# Tuning the density of NiCu4AgSn2 (Pm) through the biaxial strain in the (010) plane

Our aim is to find the biaxial strain in the (010) plane at which NiCu4AgSn2 (Pm) has a density of 9.148 g/cm³, within 0.010 g/cm³. To this end we carry out a series of r2SCAN calculations in VASP 6.6.1. The calculations, however, can be carried out only at -1, 0, +1 and +2 %, so any answer has to come from among these settings.

We begin at +1 %, where the calculation yields 9.247 g/cm³. We know that stretching a crystal usually lowers its density. With the current value too high, this points us toward +2 %, and the run there gives 9.152 g/cm³. Since this is within the tolerance of the target, the search ends at this point.